Finding the shear strain between [010] and [100] that gives Zr5C2N3 (C2/m) a chosen mean nearest-neighbour distance

For Zr5C2N3 (C2/m), we search for the shear strain between [010] and [100] that brings the mean nearest-neighbour distance to 2.281 Å, accepting any result within 0.002 Å. All runs use SevenNet-0 in SevenNet 0.13.0. Runs are available at 0, +1.8, +3.6 and +5.4 % and at no other settings.

Starting at +1.8 %, we get a result of 2.294 Å.

That is above the target. To learn which way to go we need a second point, and at +5.4 % the result is 2.263 Å.

Drawing a straight line through the last two points puts the target near +3.3 %. We run the closest available setting, +3.6 %, and obtain 2.280 Å.

The result is close enough to the target of 2.281 Å, and no further runs are needed.